### Determination of the strain along [0001] under uniaxial stress at which CrSi2 (P6_222) reaches a target transverse strain

This search determines the strain along [0001] under uniaxial stress that brings the transverse strain of CrSi2 (P6_222) to -0.33 %, within 0.04 %. Calculations use SevenNet-l3i5 and are performed in SevenNet. Runs are available only at the following settings: -1, -0.5, +0.5 and +1 %.

The initial calculation at -0.5 % yields 0.19 %. Because a crystal that is stretched in one direction usually shrinks across it, and the value obtained so far is too high, the search moves to +0.5 %. This run gives -0.18 %. A straight line through the last two runs reaches the target at about +0.91 %. The nearest available setting is +1 %, which gives -0.35 %. The search is terminated: the tolerance is satisfied after three runs.